# Choosing one of the crystals that contain germanium by its formation energy

The question here was which of the 11 crystals that contain germanium reaches a formation energy of -2.094 eV/atom to within 0.080 eV/atom. I used r2SCAN+D3(BJ) in the unnamed code and calculated the candidates one after the other. Earlier calculations give the mean nearest-neighbour distance for every candidate. I list them below.

| candidate | mean nearest-neighbour distance (Å) |
|---|---|
| Hf2SiGeO8 (I-4) | 1.7774 |
| InGeTe3 (R-3) | 2.6287 |
| SiGeS4 (Pccm) | 2.1795 |
| SiGe2SnO8 (P-1) | 1.8353 |
| Al3GaGeSb2Te (Cm) | 2.5286 |
| Ge3As2P (C2/m) | 2.3929 |
| GeSn2Se5S (Cm) | 2.5888 |
| Ge3N4 (I-43d) | 1.8412 |
| HfGe2N4 (I-42d) | 1.8775 |
| GeSn3Se2S6 (P1) | 2.3510 |
| ZnCu2GeTe4 (I-4) | 2.5632 |

My choice was guided by a trend in earlier results for crystals that contain germanium: those with a larger mean nearest-neighbour distance mostly also have a higher formation energy. For SiGeS4, the first candidate, I got a formation energy of -0.626 eV/atom. To bring the result down, I went to Hf2SiGeO8, which has a smaller mean nearest-neighbour distance (1.7774 Å). Its result was -3.146 eV/atom. A straight line through the last two results puts the target at a mean nearest-neighbour distance of about 1.9453 Å. Of the candidates left, HfGe2N4 (1.8775 Å) comes nearest, and it gave -0.650 eV/atom. I drew a straight line through my last two results, which reaches the target at a mean nearest-neighbour distance of roughly 1.8196 Å. I therefore chose SiGe2SnO8, whose mean nearest-neighbour distance is 1.8353 Å, and got -2.086 eV/atom. This crystal is the one I was looking for, so the search ended there.